**Selection by density from crystals of space group P-62m**

Candidates are taken from 14 crystals of space group P-62m and calculated one by one with UPET at the PET-MAD-S 1.6 level, until one has a density within 0.300 g/cm³ of 6.698 g/cm³.

Each candidate is listed with its known mean atomic mass.

| candidate | mean atomic mass (u) |
|---|---|
| Pd2Si | 80.31 |
| Ca3Ag3As2P | 69.41 |
| YRuB | 66.93 |
| ZrAlNi | 58.97 |
| NaScAg2P2 | 57.61 |
| VN | 32.47 |
| Ca3Ag3SbP2 | 69.73 |
| TaNbN2 | 75.47 |
| Sc2Si | 39.33 |
| V3Cu2TeS6 | 49.99 |
| PbBPF10 | 33.77 |
| LaInAu | 150.23 |
| CaBPF10 | 20.91 |
| Ba2H3NO6 | 32.31 |

Earlier results for crystals of space group P-62m show that those with a higher mean atomic mass mostly have a higher density. This guides the choice of candidates. Candidate 1: NaScAg2P2, result 5.227 g/cm³. Too low. Next candidate with a higher mean atomic mass: TaNbN2 (75.47 u), result 11.585 g/cm³. Fitting a straight line to the last two points gives a mean atomic mass of about 61.74 u. ZrAlNi, at 58.97 u, is the nearest match left. It yields 6.152 g/cm³. Linear estimate from the last two results: mean atomic mass ≈ 60.63 u. Nearest remaining candidate: YRuB (66.93 u), result 7.305 g/cm³. No untried candidate has a mean atomic mass in the interval from 58.97 u to 66.93 u, which is where the results so far and the search rule place the wanted crystal. The search therefore ended without finding it. The closest result was 6.152 g/cm³, obtained for ZrAlNi.